To find the biaxial strain in the (0001) plane that gives AgBiO3 (R-3) a mean nearest-neighbour distance of 2.155 Å (within 0.001 Å), I ran UPET with PET-OMAD-S at several settings. We can only run it at -2.4, -1.6, -0.8 and 0 %.

At 0 %, the result was 2.172 Å. We are too high at this point. It is known that stretching a crystal usually moves its atoms apart. That points to -1.6 %, which gives 2.161 Å. A linear estimate from the last two runs puts the target near -2.47 %. I used -2.4 %, the closest setting available. The result was 2.156 Å. This lies within the tolerance of the target. The search took three runs.